Target for Li2La2Ge3 (Cmcm): a density of 5.560 g/cm³, within 0.070 g/cm³. I vary the share of Ge replaced by Si and calculate each setting with PBEsol in VASP 6.6.1. My calculations are restricted to 0, 16.7, 66.7, 83.3 and 100 %, so the answer has to come from those runs.

Starting point: 100 %, giving 4.397 g/cm³. My first run was at one end of the range of settings, and its value came out too low. That leaves only settings on one side, so I ran 66.7 % next. It gives 4.853 g/cm³. Taking the last two points as a straight line puts the target at roughly 15 %, so I go to 16.7 %, the nearest setting. It gives 5.549 g/cm³. That is within the tolerance, so I stop here after three runs.